For BaTl2 (P6_3/mmc), which biaxial strain in the (0001) plane gives a mean nearest-neighbour distance of 3.231 Å? A result within 0.002 Å counts. We find out with LDA in SIESTA 5.4.2. Pick from 0, +0.5, +1 and +1.5 %. Those are the only settings we can run.

The first try is at 0 %, and it gives 3.207 Å.
The last value was too low. Since stretching a crystal usually moves its atoms apart, the right move is toward +0.5 %. The result there is 3.219 Å.
The linear estimate from the last two runs is about +1.00 %. The nearest setting is +1 %. There we get 3.232 Å.
That falls within the tolerance. We are done after three runs.